Here the aim is to find, among 13 crystals that contain zinc, one with an elastic constant C33 of 124 GPa, within 10 GPa. The calculations use PBEsol in VASP and cover one candidate at a time.

For each candidate, the formation energy is already known from earlier calculations. The following table gives these values.

| candidate | formation energy (eV/atom) |
|---|---|
| Zn4Se3S (P-4m2) | -0.6955 |
| Zn4Te3Se (P-4m2) | -0.4510 |
| Zn2CdTe2Se (I-4m2) | -0.4429 |
| Mg4ZnCdO6 (P-3m1) | -2.2666 |
| ZnBe3SeS3 (R3m) | -0.8973 |
| Zn2TeSe (I-42d) | -0.5213 |
| Mg2ZnCdS4 (R-3m) | -0.9910 |
| ZnIn2Te4 (I-4) | -0.3197 |
| Zn4Se3S (P3m1) | -0.6899 |
| Mg2ZnN2 (I4/mmm) | -0.5658 |
| MgZn8CdO10 (P3m1) | -1.5494 |
| MgZn2CdO4 (P3m1) | -1.6448 |
| ScZn2PN4 (I-4) | -0.8341 |

Earlier results for crystals that contain zinc show that those with a higher formation energy mostly have a lower elastic constant C33. This guides the choice.

First, MgZn2CdO4 is calculated. The result is 195 GPa. This lies above the target. A crystal with a higher formation energy is tried next: Mg2ZnCdS4, at -0.9910 eV/atom. The result is 149 GPa. A straight line through the last two results puts the target at a formation energy of about -0.6357 eV/atom. Of the candidates left, Zn4Se3S (P3m1) comes nearest, at -0.6899 eV/atom. It gives 130 GPa. So this crystal meets the target of 124 GPa. The search stops.